**Adjusting pressure to reach a target lattice parameter a in Ti2CN (R-3m)**

This section finds the pressure at which the lattice parameter a of Ti2CN (R-3m) comes to 3.007 Å, within 0.002 Å, using calculations with PET-OMat-S in UPET. Calculations are available only at 0, 2.5, 5, 7.5 and 10 GPa.

The search begins at 0 GPa, which gives 3.036 Å. So far the value is too high. It is known that pressure usually shortens the lattice parameters, and this points to 2.5 GPa as the next setting. The calculation there gives 3.026 Å. A straight line through the last two runs reaches the target at about 7.2 GPa. The nearest available setting is 7.5 GPa, which gives 3.008 Å. The target is reached within the tolerance, and the search finishes here.